We look for the share of Cl replaced by I that brings the density of KCl (rock salt) to 2.1 g/cm³, allowing a deviation of 0.1 g/cm³. Each run uses PBEsol in VASP. Only the settings 0, 25, 50, 75 and 100 % are available for the runs, so the answer has to be one of these.

Starting at 25 %, we obtain 2.4 g/cm³. This is too high, and a single run does not show which way to go, so a second run is made at 75 %. It gives 2.9 g/cm³.

Since the result moved away from the target, the next setting is 0 %, in the opposite direction. It gives 2.0 g/cm³. That result is close enough to 2.1 g/cm³, and the search stops after three runs.